Finding a crystal with a set minimum direct gap among crystals of space group Pm that contain arsenic

The search covers 13 crystals of space group Pm that contain arsenic, looking for a minimum direct gap of 0.553 eV within 0.050 eV. I calculated the minimum direct gap for one candidate at a time, with r2SCAN in VASP. We already have the mean nearest-neighbour distance of each candidate from previous calculations. They are:

```
candidate,mean nearest-neighbour distance (Å)
Al3GaAs2P2,2.39
Al2Ga2Sb3As,2.56
Al2In2SbAs3,2.53
AlIn2AsN4,1.95
Ga4AsP3,2.37
AlIn2Sb2As,2.64
In2AsP,2.58
AlInSbAs,2.58
AlGa2InAs4,2.48
B2AsP,1.99
Al2Ga4As3P3,2.39
Al4AsP3,2.38
Zr2As3S12N,2.10
```

Earlier results for crystals of space group Pm that contain arsenic show that those with a larger mean nearest-neighbour distance mostly have a smaller minimum direct gap. That gives a sensible way to choose which candidate to try.

The first candidate is AlGa2InAs4, and its minimum direct gap comes out at 0.647 eV.

This is more than the target, which points toward a larger mean nearest-neighbour distance. Al2In2SbAs3, with 2.53 Å, gives 0.826 eV.

This time the rule of thumb failed: Al2In2SbAs3 ended up further from the target. Clearly there is more to it than the mean nearest-neighbour distance, but the search continues. We are too high, which points to a crystal with a larger mean nearest-neighbour distance. With 2.64 Å, AlIn2Sb2As fits, and it gives 0.302 eV.

That is too low, so the next candidate should have a smaller mean nearest-neighbour distance: Al2Ga2Sb3As, with a mean nearest-neighbour distance of 2.56 Å. It gives 0.523 eV.

This crystal is the answer, since its result is within the tolerance of the target.